Finding the strain along [010] under uniaxial stress that gives Si3Ge2C (Imm2) a chosen volume per atom

Here we search for the strain along [010] under uniaxial stress that brings the volume per atom of Si3Ge2C (Imm2) to 17.605 Å³, to within 0.020 Å³. Each trial is a calculation with PBE in GPAW 26.7.0. Only -2, -1, 0, +1 and +2 % are available as settings for the runs, and any answer must be chosen from among them.

The first run is made at 0 % and gives a value of 17.422 Å³. Since the result so far is too low and since stretching a crystal usually gives it more volume, the sensible next step is +1 %. Running it gives 17.521 Å³. A straight line through the last two runs reaches the target at about +1.8 %. The nearest setting available is +2 %, and it gives 17.618 Å³. The result lies within the tolerance, which means the search is finished. Reaching 17.605 Å³ took three runs.